Calculations with PBE in VASP were run on one candidate at a time to find which of 11 crystals that contain aluminium had a formation energy of -2.9447 eV/atom, within 0.1000 eV/atom. Values of volume per atom for each candidate, taken from earlier calculations, were as follows.

| candidate | structure | volume per atom (Å³) |
|---|---|---|
| AlBSbP | R3m | 19.84 |
| LuAl2 | cubic Laves | 19.46 |
| TiTaAlRu | P4mm | 16.12 |
| AlInS3 | P6_3/mmc | 21.10 |
| Li2AlInW4O16 | C2 | 11.29 |
| ScAl3N4 | P3m1 | 11.59 |
| Al2NiRu | Heusler | 12.82 |
| TiAlNi6 | P4/mmm | 11.53 |
| La2LuAlO6 | R3 | 14.18 |
| Al3Ga3As2N4 | Cm | 14.59 |
| Al2O3 | Pbcn | 8.57 |

Earlier results for crystals that contain aluminium showed that those with a larger volume per atom mostly had a higher formation energy. This guided the choice of candidates.

1. For the first candidate, Al3Ga3As2N4, the calculated formation energy was -0.4370 eV/atom.
2. To bring the value down toward the target, Li2AlInW4O16 was taken next for its smaller volume per atom of 11.29 Å³. The result was -2.2055 eV/atom.
3. A straight line through the last two results gave about 9.91 Å³ for the volume per atom at the target. The candidate left closest to this was Al2O3, at 8.57 Å³, and it gave -2.9273 eV/atom.

The tolerance was met with this crystal, and the search ended.